The aim is a band gap of 4.60 eV for Ga2O3 (Ia-3), within 0.05 eV, and the setting to vary is the pressure. Each run is a PBE0@PBE calculation in GPAW. For the structures I relied on a prior relaxation with PBE, a separate method from the one behind these numbers. Keep in mind that the only settings I am able to compute are 0, 5, 10 and 20 GPa.

Starting at 0 GPa, I find 4.48 eV. Since the first run sat at the edge of the range and fell short, I can only move in one direction. I take 5 GPa and obtain 4.73 eV. I cannot reach 4.60 eV with the settings available. The neighbours 0 GPa and 5 GPa bracket it without either being within the tolerance. My best choice is 0 GPa, with 4.48 eV, and a straight line between the two results suggests about 2.4 GPa.